The strain along [100] under uniaxial stress at which the density of Sr2NbRuO6 (P4/mmm) equals 6.04 g/cm³, to within 0.01 g/cm³, is found by calculations in VASP with PBE. Admissible settings: -4.5, -3, -1.5 and 0 %. No intermediate values can be computed.

The first run, at 0 %, gives 5.96 g/cm³. The current result is too low. It is known that stretching a crystal usually lowers its density. The search therefore moves to -3 %, which yields 6.04 g/cm³. The deviation from the target 6.04 g/cm³ is within the tolerance. The search ends here.